We look for the biaxial strain in the (11-20) plane that brings the maximum atomic spin moment of GaCo4Ge3 (R3) to 0.069 μB (tolerance 0.005 μB), using LDA in SIESTA. These calculations use structures relaxed earlier with PBEsol. Runs are possible only at -2, -1, 0, +1 and +2 %.

The first run, at 0 %, gives 0.150 μB.

That is too high. One run does not show which way to go, so a second run follows at +1 %. It gives 0.165 μB.

The value moved away from the target. We turn around and try −2 %, which gives 0.070 μB.

With this result inside the tolerance, the search ends. It takes three runs in all.